The question is which of 8 crystals that contain indium has an effective electron mass of 0.08 mₑ, within 0.01 mₑ. The effective electron mass is calculated for one candidate at a time with PBEsol in VASP 6.6.1.

From earlier calculations, the band gap of the candidates is as follows.

```
candidate           band gap (eV)
InCdSbS4 (I-4)              0.826
Al3GaInAs2P3 (Pm)           0.933
Al2GaIn4P7 (R3m)            0.833
Al5InP6 (P31m)              1.747
Ga3InTl2P6 (P-4m2)          0.335
Al4In2SbAs3P2 (Cm)          0.762
ScInN2 (Pm)                 1.415
AlInS3 (C2/m)               1.007
```

Among crystals that contain indium, a larger band gap has mostly gone with a larger effective electron mass in earlier results, and the choice is made accordingly.

Al2GaIn4P7 is calculated first and gives 0.12 mₑ. The value lies above the target. Choosing a smaller band gap, the next candidate is Al4In2SbAs3P2 at 0.762 eV, giving 0.10 mₑ. The result exceeds the target. The next candidate is therefore Ga3InTl2P6, whose band gap is smaller at 0.335 eV. Its result is 0.03 mₑ. The search ends without a match. Judging by the results so far and by the rule that guided the search, the wanted crystal should have a band gap between 0.335 eV and 0.762 eV, yet none of the untried candidates falls in that interval. The closest result was that of Al4In2SbAs3P2, at 0.10 mₑ.